Calculations with HSE03 in VASP, made for one candidate at a time, are used to identify which of 16 crystals that contain sulfur has a band gap of 3.6 eV, within 0.1 eV. The geometries come from an earlier relaxation with PBE. Known values of the mean atomic mass for all candidates appear in the table below.

| candidate | structure | mean atomic mass (u) |
|---|---|---|
| Al2CdS4 | I-4 | 42.09 |
| Zn2SeS | P3m1 | 60.45 |
| NaLiNb2S6 | R3 | 40.81 |
| Ga2CdS4 | I-4 | 54.30 |
| Hg3TeS2 | I-4m2 | 132.25 |
| La4S3N2 | Pnnm | 75.54 |
| MnHgS2 | P3m1 | 79.91 |
| CdS | zinc blende | 72.23 |
| MgCdS2 | P4/mmm | 50.21 |
| Zn2Hg2TeSe2S | R3m | 106.19 |
| MgS | rock salt | 28.18 |
| La2CdS4 | I-42d | 74.07 |
| Li3PSe2S2 | Fmm2 | 34.23 |
| GeS2 | Pa-3 | 45.58 |
| Hg6TeSe2S3 | P3m1 | 132.11 |
| Mg3CdS4 | Pm-3m | 39.20 |

For crystals that contain sulfur, earlier results indicate that the band gap is mostly smaller where the mean atomic mass is higher. This trend guides the choice.

For the first candidate, Hg3TeS2, the band gap comes out as 0.0 eV. The value is below the target. Moving to a lower mean atomic mass, the search turns to Li3PSe2S2 (34.23 u), which gives 2.6 eV. Too low a result leads to MgS, a candidate with a lower mean atomic mass (28.18 u). The calculation gives 3.5 eV. At 3.5 eV, the result for MgS lies within the tolerance, completing the search after three runs.